Adjusting pressure to reach a target mean nearest-neighbour distance in VSi5C6 (P-4m2)

Target: a mean nearest-neighbour distance of 1.8840 Å for VSi5C6 (P-4m2), within 0.0010 Å. Setting varied: pressure. Method: PBEsol in VASP. Keep in mind that the calculations are available at 0, 2.5, 5, 7.5 and 10 GPa and at no other settings.

Run 1 is at 0 GPa and yields 1.8905 Å. At this point the result is too high. It is known that pressure usually brings the atoms closer together. Following that, the next run uses 2.5 GPa, and the value there is 1.8834 Å. This is acceptably close to the target of 1.8840 Å, so the search is complete. An interpolation between the runs places an exact 1.8840 Å at about 2.29 GPa.